For AlB5N6 (R3), the aim was to find the pressure at which the band gap came to 5.249 eV, to within 0.010 eV. This was done by calculations with GFN1-xTB, using tblite. Calculations could be performed at 0, 2, 4 and 6 GPa, and at these settings alone.

Starting at 4 GPa, the calculation gave 5.380 eV. The value was too high. Since one run alone did not indicate the direction, a second one followed at 0 GPa, giving 5.247 eV. It fell within the tolerance, so the search stopped at this point.